The question is at which biaxial strain in the (11-20) plane the volume per atom of BaCd2P2 (P-3m1) reaches 26.26 Å³, within 0.03 Å³. We answer it with PBE calculations in VASP. Only -0.5, 0, +0.5 and +1 % are possible settings for a run here.

Starting from 0 %, we obtain 26.08 Å³. So far the result is too low. The physics helps here: stretching a crystal usually gives it more volume. Following that, we run +0.5 % and obtain 26.27 Å³. That lands within the tolerance around the target 26.26 Å³, and we stop. For exactly 26.26 Å³, interpolation gives a setting of about +0.474 %.